The question addressed here is at which biaxial strain in the (0001) plane the mean nearest-neighbour distance of Hf3Si3N8 (R3) reaches 1.8152 Å, within 0.0007 Å, and it is answered by PET-OMAD-S calculations in UPET. Calculations are available only at 0, +1.5, +3 and +4.5 %, so the answer can be given only in terms of these settings.

A first calculation at 0 % gives a value of 1.7998 Å. It is established that stretching a crystal usually moves its atoms apart. As the value found up to this point is too low, the search continued at +3 %, where the calculation gave 1.8105 Å. A linear estimate based on the last two runs puts the target near +4.3 %. Since the closest setting available is +4.5 %, the run is made there, with a result of 1.8148 Å. This lies within the tolerance of the target, and the search therefore ends here.

The table below summarises these runs, each listed in its place in the sequence of the work.

| strain (%) | mean nearest-neighbour distance (Å) |
|---|---|
| 0 | 1.7998 |
| 3 | 1.8105 |
| 4.5 | 1.8148 |